At which share of P replaced by Sb does the volume per atom of LaP (rock salt) reach 28.836 Å³, within 0.400 Å³? We answer this with PET-OMAD-S calculations in UPET 0.3.1. For this question, the workflow performs runs at 0, 25, 50, 75 and 100 % and at no intermediate setting.

The first run, at 50 %, gives 30.683 Å³. Too high, and with only one run the right direction is unclear, so we probe 75 %, which returns 32.317 Å³.

A straight line through the last two runs reaches the target at about 22 %. The nearest available setting is 25 %, which gives 28.786 Å³. The result matches the target of 28.836 Å³ within the tolerance, and the search stops after three runs.